This section determines, by HSE06 calculations in the unnamed plane-wave code, the biaxial strain in the (001) plane for which the density of KCu4S3 (P4/mmm) is 4.654 g/cm³, within 0.007 g/cm³. The admissible settings for a run are limited to -2, -1, 0, +1 and +2 %.

The initial run is made at 0 % and gives 4.564 g/cm³. At this stage the result was too low. It is known that stretching a crystal usually lowers its density. Accordingly, the search moved to −2 %, where the calculated value was 4.651 g/cm³. This result lies within the tolerance, and the search ended.